# Searching crystals of space group F-43m for a wanted band gap

The search covers 9 crystals of space group F-43m. Target: a band gap of 5.20 eV, within 0.20 eV. Each run is one SCAN calculation in VASP 6.6.1 for one candidate.

Earlier calculations give the mean nearest-neighbour distance of each candidate:

| candidate | mean nearest-neighbour distance (Å) |
|---|---|
| BaSrHfTiO6 | 2.16 |
| ZnGa4CdO8 | 2.00 |
| MgAgAuSn | 2.90 |
| BeWO4 | 1.64 |
| AgPd2Sn | 2.78 |
| LaTiAlSnO6 | 2.06 |
| NiCuPdSn | 2.64 |
| Mg4SiSnO8 | 1.86 |
| AgAu2Sn | 2.90 |

We use a trend from earlier results. In crystals of space group F-43m, the band gap is mostly smaller when the mean nearest-neighbour distance is larger. We calculate Mg4SiSnO8 first. It gives 3.91 eV. Below the target. Next candidate: BeWO4, with a smaller mean nearest-neighbour distance of 1.64 Å. Result: 5.13 eV. This is the crystal we wanted. It took two runs.